Target for AlGaAsN (P3m1): a density of 4.49 g/cm³, within 0.01 g/cm³. I vary the biaxial strain in the (0001) plane and calculate each setting with PBE in VASP 6.6.1. Runs are possible at -2, -1, 0, +1 and +2 % only, so I have to work with those points.

Run 1, at 0 %, gives 4.55 g/cm³. Stretching a crystal usually lowers its density. With the current value too high, that points me to +2 %, and the run there gives 4.42 g/cm³. A straight line through the last two runs reaches the target at about +0.9 %. The nearest available setting is +1 %, which gives 4.49 g/cm³. Done: +1 % gives 4.49 g/cm³, close enough to 4.49 g/cm³. Total: three runs.